Finding the pressure at which Li4BrCl3 (R-3m) attains a chosen density

At what pressure does Li4BrCl3 (R-3m) reach a density of 2.71 g/cm³, within 0.02 g/cm³? I addressed this with a series of PBE calculations in SIESTA 5.4.2. Calculations can be carried out only at the following settings: 0, 2, 4 and 8 GPa.

The first run, at 0 GPa, gave 2.43 g/cm³.

The value obtained so far was too low. Since pressure raises the density, I chose 4 GPa as the next setting, which gave 2.71 g/cm³. The result agrees with the target within the tolerance, and the search was complete after two runs.